To establish the biaxial strain in the (010) plane that gives CoPt3Si3Ge (Pm) a strain normal to the plane of 1.19 %, within 0.20 %, a series of PBE calculations is run in VASP 6.6.1. Calculations are available only at -2, -1, +1 and +2 %.

A first calculation at +2 % yields −2.29 %. Because a crystal that is stretched in a plane usually gets thinner across it, a value that is too low points to +1 % as the next setting. This run gives −1.15 %. A straight line through the two most recent results suggests the target near −1.1 %. The closest available setting is at −1 %, and there the value is 1.18 %. This lies within the tolerance, and no further runs are required.